**Choosing the strain along [11-20] under uniaxial stress at which LuAuGe (P6_3mc) attains a required volume per atom**

This section looks for the strain along [11-20] under uniaxial stress at which the volume per atom of LuAuGe (P6_3mc) comes to 19.522 Å³ (to within 0.007 Å³). The calculations use AM05 in SIESTA. Runs are possible at -0.75, 0, +0.75 and +1.5 % and at no other settings.

The search starts at 0 %. The result there is 19.569 Å³.

The value so far is too high. Since stretching a crystal usually gives it more volume, the next setting to try is -0.75 %, which gives 19.525 Å³.

That meets the target: at -0.75 % the result is 19.525 Å³, found after two runs.